# Which of the crystals of four elements has the effective electron mass we want

You wanted to know which of the 10 crystals of four elements has an effective electron mass of 0.08 mₑ, within 0.02 mₑ. Since the effective electron mass has to be calculated for one candidate at a time, I ran them one after another with LDA in FLEUR. For the structures, I took the ones previously relaxed with PBE.

From earlier calculations, the minimum direct gap of each candidate is already known, as the table below shows.

```
candidate   structure  minimum direct gap (eV)
SnPb2Te2Se      P-3m1                      0.4
Sr2TiPbO6       Fm-3m                      1.7
Zn4TeSe2S         I-4                      0.9
BaZrAl2O6      P4/mmm                      2.1
Al4SbAsP2        Pmm2                      0.7
LaBeSbO        P4/nmm                      0.6
Y2ScInN4        I-4m2                      0.7
TlBiTeSe         C2/m                      0.3
BaHfAl2O6      P4/mmm                      2.4
Na6IBrO2       P4/mmm                      1.8
```

Earlier results for crystals of four elements show that those with a larger minimum direct gap mostly have a larger effective electron mass, and I used this to guide the choice.

1. To begin with I took BaHfAl2O6, which gave 0.54 mₑ.
2. That is too high, so next I took a crystal with a smaller minimum direct gap: SnPb2Te2Se, whose minimum direct gap is 0.4 eV. It gave 0.12 mₑ.
3. Being too high, the result pointed to a crystal with a smaller minimum direct gap. That was TlBiTeSe, at 0.3 eV, with a result of 0.09 mₑ.

That matches 0.08 mₑ, so this crystal is the one the search was after.